The question is which of 13 crystals of three elements has a Young's modulus equal to 162 GPa to within 10 GPa. Candidates are calculated one after another with PET-OMAD-S, using UPET 0.3.1.

The volume per atom of each candidate, known from earlier calculations, is listed below.

```
candidate     structure  volume per atom (Å³)
Al4Co3Ru          Im-3m                  11.8
Sc3Au2Rh          P-3m1                  18.0
GaIn5N6            P31m                  14.8
Hg2SeS              R3m                  27.0
WSiAs            P4/nmm                  15.1
GeSn2C           Pmn2_1                  21.2
Pt4Si3Ge         Cmc2_1                  15.2
ScNiBi     half-Heusler                  19.5
Ti10SiGe5          Amm2                  15.6
Al5Sb4P             R3m                  27.2
BaLiBi         P6_3/mmc                  32.3
YAl4N5             I4/m                   9.7
WBiP             Pmn2_1                  20.5
```

Earlier results for crystals of three elements show that those with a larger volume per atom mostly have a lower Young's modulus. This guides the choice of candidates.

The first candidate is WSiAs. Its Young's modulus is 198 GPa.

Above target. Selecting a larger volume per atom: ScNiBi, volume per atom 19.5 Å³, result 143 GPa.

From a linear estimate, the target corresponds to a volume per atom near 18.0 Å³. Sc3Au2Rh, with 18.0 Å³, is the nearest remaining choice and gives 113 GPa.

The outcome for Sc3Au2Rh does not follow the rule of thumb, so volume per atom cannot be the only relevant quantity. The search continues with the remaining candidates. To raise the result, Pt4Si3Ge is chosen, whose volume per atom is smaller (15.2 Å³). Its value is 164 GPa.

The search is complete: the crystal sought has been identified after four runs.